Calculations with MN15-L in VASP are used to identify, among 10 crystals that contain arsenic, a crystal with a minimum direct gap of 0.6 eV, within 0.1 eV. Candidates are taken one at a time. Structural relaxation preceded these calculations and was performed with r2SCAN.

The following table gives the known mean atomic mass of every candidate.

\begin{tabular}{lr}
\hline
candidate & mean atomic mass (u) \\
\hline
In3AsP2 (I-4m2) & 80.22 \\
Al2InAsP2 (Imm2) & 50.94 \\
GaAs (zinc blende) & 72.32 \\
Al4SbAs3 (Amm2) & 56.81 \\
Al4GaAs5 (I-4) & 55.23 \\
Ga4SbAs3 (Amm2) & 78.18 \\
AlGa2AsP2 (I-4m2) & 50.55 \\
AlB2AsP2 (I-4m2) & 30.91 \\
AlIn2AsP2 (I-4m2) & 65.58 \\
Ga4SbAs3 (P6\_3mc) & 78.18 \\
\hline
\end{tabular}

Among crystals that contain arsenic, earlier calculations indicate that those with a higher mean atomic mass generally have a smaller minimum direct gap, and the selection was made on this basis. The first calculation, for AlIn2AsP2, yields a minimum direct gap of 1.6 eV. The value exceeds the target. The next candidate therefore has a higher mean atomic mass: Ga4SbAs3 (Amm2), at 78.18 u, which gives 0.6 eV. Its value lies within the tolerance, and it is thus the crystal sought.